Problem: for ZnO (zinc blende), which thickness of a film with (110) faces brings the band gap to 1.346 eV within 0.020 eV? Each trial is a PBEsol calculation in VASP. Runs are possible only at 4.8, 6.5, 8.1 and 9.7 Å.

At 9.7 Å, the first run gives 1.122 eV. Too low already at the end setting: this leaves only the settings on one side. Trying 6.5 Å next gives 1.335 eV. This is within the tolerance, and the search stops here, after two runs.